The search covers 8 crystals that contain selenium and seeks a net spin moment per atom of 0.13 μB, within 0.01 μB. The net spin moment per atom of each candidate is calculated separately with PBE in FLEUR. The geometries had been optimized with PBE+D3(BJ) prior to the calculations reported here. The density of states near the Fermi level of the candidates, as obtained in earlier calculations, is summarised in the following table.

| candidate | structure | DOS within 0.2 eV of the Fermi level (states/eV per atom) |
|---|---|---|
| VPtSe4 | P2/m | 0.50 |
| ReMoSeS3 | P3m1 | 0.60 |
| V2Se3S | P3m1 | 0.42 |
| VMoSe3S | P3m1 | 0.33 |
| VSnSe2S2 | C2/m | 0.56 |
| ReTeSe | P-6m2 | 0.93 |
| VTeSe | R3m | 0.48 |
| VSnSeS3 | P3m1 | 0.39 |

For crystals that contain selenium, earlier results indicate that the density of states near the Fermi level and the net spin moment per atom mostly move in opposite directions: a higher density of states near the Fermi level tends to accompany a smaller value of net spin moment per atom. The choice of candidates follows this.

1. For VTeSe, the first candidate, the calculation gives 0.25 μB.
2. The result lies above the target. The search therefore moves to ReMoSeS3, whose density of states near the Fermi level is higher at 0.60 states/eV per atom, and obtains 0.02 μB.
3. A straight line through the last two results places the target at a density of states near the Fermi level of about 0.54 states/eV per atom. Of the remaining candidates, VSnSe2S2 comes closest with 0.56 states/eV per atom, and it gives 0.13 μB.

This crystal matches the target 0.13 μB, so the search stops here after three runs.